Which of 16 crystals of space group R32 has a band gap of 3.48 eV, within 0.20 eV? To find out, the band gap is calculated with PBE in Quantum ESPRESSO, one candidate at a time.

We already have the mean atomic mass of each crystal, as listed here.

| candidate | mean atomic mass (u) |
|---|---|
| SrSc2NbO6 | 36.64 |
| BaLaSn2O6 | 60.97 |
| LuAl2BiO6 | 53.39 |
| BaSc2HfO6 | 50.17 |
| MgHfAl2O6 | 35.28 |
| Al5BN6 | 19.15 |
| BaZrAl2O6 | 37.85 |
| Au5Sn | 183.93 |
| Ni3S2 | 48.04 |
| CaHfS3 | 62.95 |
| LaYGa2O6 | 46.33 |
| BaSc2SnO6 | 44.19 |
| YScAl2O6 | 28.38 |
| SrSc2B2O7 | 25.93 |
| LaSc2BiO6 | 53.38 |
| LaFe2SbO6 | 46.84 |

The search is guided by earlier results for crystals of space group R32, in which a higher mean atomic mass usually came with a smaller band gap.

The first candidate is SrSc2NbO6, with a band gap of 0.00 eV. The value is below the target, so the next choice is Al5BN6, with a lower mean atomic mass of 19.15 u, and it gives 3.55 eV. That matches the target of 3.48 eV within the tolerance, so the search ends with this crystal.